### Search over biaxial strain in the (001) plane for a target density of BiFeO3 (P4mm)

The question addressed was at what biaxial strain in the (001) plane the density of BiFeO3 (P4mm) would be 7.977 g/cm³, with a tolerance of 0.006 g/cm³. It was answered by a series of rev-vdW-DF2 calculations in VASP 6.6.1. No settings other than -0.8, 0, +0.8 and +1.6 % could be used for the runs.

The first run, at 0 %, gave 7.927 g/cm³.

The current value was too low, and because stretching a crystal usually lowers its density, the search turned to the side this implied. At −0.8 % the result was 7.976 g/cm³.

This met the target of 7.977 g/cm³ within the tolerance, and no further runs were made.